The search covers 15 crystals of space group P3m1. Sought: an elastic constant C33 of 547 GPa within 20 GPa, calculated with PET-OMat-S in UPET, one candidate per run. Known volume per atom per candidate, taken from previous calculations:

```
candidate,volume per atom (Å³)
Al4GaInAs6,24.5
In3P2N,22.8
Mg3Cd4HgSe4S4,26.9
CdSnSbN,25.7
In8P3N5,19.6
Si4PbC5,11.9
Si3GeC4,10.9
AlInB4N6,8.2
AlAgS2,18.7
Mg3CdO4,13.4
ZrTiMoN3,10.6
Cd2TeS,31.0
Ti4MoAs4C,15.5
NbVCN,10.2
MnCrBiP,17.5
```

The choice of candidate relies on earlier results for crystals of space group P3m1, in which a larger volume per atom mostly came with a lower elastic constant C33.

The first candidate, Al4GaInAs6, gives 126 GPa. Since the value is below the target, AlInB4N6 follows, with its smaller volume per atom of 8.2 Å³. It gives 672 GPa. Linear estimate from the last two results: volume per atom about 11.9 Å³. Closest remaining candidate Si4PbC5 (11.9 Å³) gives 422 GPa. A straight line through the last two results puts the target at a volume per atom of about 10.1 Å³. Nearest among those left: NbVCN (10.2 Å³), giving 540 GPa. That matches the target within tolerance. The search ends with this crystal.